# Which pressure puts the lattice parameter b of Ta3As5 (Pmmm) where we want it

We want the pressure at which Ta3As5 (Pmmm) has a lattice parameter b of 4.3803 Å, give or take 0.0040 Å. The runs below use r2SCAN in VASP 6.6.1. Only the following settings are available for the runs: 0, 4, 8 and 12 GPa.

At 8 GPa the result is 4.4065 Å. At this point the result is too high. The physics helps here: pressure usually shortens the lattice parameters. So 12 GPa is the sensible next step, and it returns 4.3799 Å. The result is within the tolerance around the target, which ends the search after two runs.